### Which of the crystals that contain indium has the wanted mean nearest-neighbour distance

Which crystal, of 11 crystals that contain indium, reaches a mean nearest-neighbour distance of 1.96 Å, within 0.04 Å? Candidates are calculated singly with PET-OMat-S in UPET. The mean atomic mass of each candidate is already known:

```
candidate    structure  mean atomic mass (u)
In3Cu       Cu3Au type                   102
In2SbAs          F-43m                   107
AlIn2SbAs2        Imm2                    88
Al3In5P8          C2/m                    56
In2Ni        CdI2 type                    96
Ga2InN3          P-3m1                    49
In2Ag3Bi2         C2/m                   139
Ga3InAs2N2          Pm                    63
Na3In           I4/mmm                    46
Al3InN4             Pm                    31
Al4In2P5N           Cm                    42
```

The choice is guided by earlier results for crystals that contain indium: where the mean atomic mass is higher, the mean nearest-neighbour distance is mostly larger as well.

The search starts with In2Ag3Bi2, which gives 2.99 Å.

That is too high, so the next candidate has a lower mean atomic mass: Ga3InAs2N2, at 63 u. It gives 2.16 Å.

By a straight line through the two latest results, the target lies near a mean atomic mass of 45 u. Na3In, at 46 u, is nearest and gives 3.47 Å.

The result of Na3In is further from the target, not closer. So more than the mean atomic mass is at work. The search goes on. Since the value is too high, Al3InN4 is tried next for its lower mean atomic mass of 31 u. It gives 1.93 Å.

A match. Search finished after four runs.